Among 8 crystals of four elements, one with an effective hole mass of 1.24 mₑ to within 0.08 mₑ was sought. Candidates were calculated one at a time with WC in SIESTA. For every crystal, the structure entering these calculations had first been relaxed with r2SCAN. Listed below is the minimum direct gap for each candidate, as known from earlier calculations.

| candidate | structure | minimum direct gap (eV) |
|---|---|---|
| Ba3Ta2ZnO9 | P-3m1 | 3.5 |
| KGaSiO4 | P6_3 | 4.1 |
| K2SrC2O6 | R-3m | 4.0 |
| LuYTa2O8 | C2 | 4.1 |
| Al2Ga2InN5 | R3m | 1.1 |
| YSc2InN4 | Pmm2 | 0.7 |
| BaAg2SnS4 | I222 | 1.0 |
| KAlSiO4 | P6_3 | 4.8 |

Earlier results for crystals of four elements show that those with a larger minimum direct gap mostly have a larger effective hole mass. This trend guided the choice of candidates.

1. The search opens with BaAg2SnS4, whose effective hole mass comes out at 0.43 mₑ.
2. Below target. Next is Al2Ga2InN5, chosen for its larger minimum direct gap (1.1 eV), with the result 0.61 mₑ.
3. Since the value falls short, a candidate with a larger minimum direct gap comes next. That is Ba3Ta2ZnO9 (3.5 eV), which gives 1.23 mₑ.

The search thus ends with this crystal, which meets the target within the tolerance.